### Finding a crystal with a given elastic constant C44 among crystals that contain neodymium

Goal: among 9 crystals that contain neodymium, find one whose elastic constant C44 is 47 GPa within 2 GPa. Method: MACE-MPA-0 calculations in MACE, one candidate after another. From earlier calculations, the volume per atom of every candidate is already known:

| candidate | volume per atom (Å³) |
|---|---|
| NdTe (rock salt) | 32.121 |
| Na2LaNdO4 (I-4m2) | 16.214 |
| PaBa2NdO6 (Fm-3m) | 18.447 |
| NaNdTa2O6 (Fm-3m) | 12.944 |
| NdYO3 (P3m1) | 14.796 |
| LaNd (R-3m) | 36.230 |
| NdFeAuSi3 (P-6m2) | 16.530 |
| LaNdB4C4 (P4/m) | 11.206 |
| Nd2TiAlO6 (P4/mmm) | 11.542 |

Earlier results for crystals that contain neodymium show that those with a larger volume per atom mostly have a lower elastic constant C44. This rule guides the choice of the next candidate.

First, PaBa2NdO6 is calculated. The result is an elastic constant C44 of 37 GPa. To raise the result, we choose a smaller volume per atom. The candidate NdYO3 (14.796 Å³) gives 70 GPa. From the last two results, a straight line points to a volume per atom near 17.341 Å³. NdFeAuSi3 is nearest among those left, with 16.530 Å³, and gives 17 GPa. Linear estimate: a volume per atom of about 15.548 Å³. Nearest candidate left: Na2LaNdO4, with 16.214 Å³. Result: 46 GPa. The result lies within the tolerance around the target, which makes this crystal the answer to the search.